Screening crystals of four elements for a chosen mean nearest-neighbour distance

Which of 8 crystals of four elements has a mean nearest-neighbour distance of 2.551 Å, within 0.030 Å? To answer this, we calculate the mean nearest-neighbour distance of one candidate after another with PBE+D3(BJ) in VASP. The table below gives the mean atomic mass of every candidate, which is known beforehand.

```
candidate,structure,mean atomic mass (u)
BiSbTe2Se,P2/m,133
TiPt2Se4S2,Cm,91
ZrTiSeS5,Pm,47
GaTlGe2Te2,R3m,112
TaV2AsS6,Cm,55
AlAsTe2Se2,P-6m2,86
AlGaIn2Se6,Cm,80
InBi2SbTe6,R3m,142
```

The choice is guided by a tendency seen in earlier results for crystals of four elements: a higher mean atomic mass mostly goes with a larger mean nearest-neighbour distance.

The search starts at BiSbTe2Se, whose calculated mean nearest-neighbour distance is 3.007 Å. This is too high, so a crystal with a lower mean atomic mass is taken next: AlGaIn2Se6, with a mean atomic mass of 80 u. It gives 2.501 Å. Joining the last two results by a straight line, we expect the target at a mean atomic mass of roughly 85 u. Among the candidates left, AlAsTe2Se2 (86 u) is nearest, and its result is 2.733 Å. The closest result of the search was 2.501 Å, obtained for AlGaIn2Se6. It does not complete the exercise, however. The rule applied throughout, combined with the results so far, confines the wanted mean atomic mass to the interval from 80 u to 86 u, and no untried candidate has a value there. After three runs, the search is ended without a crystal being found.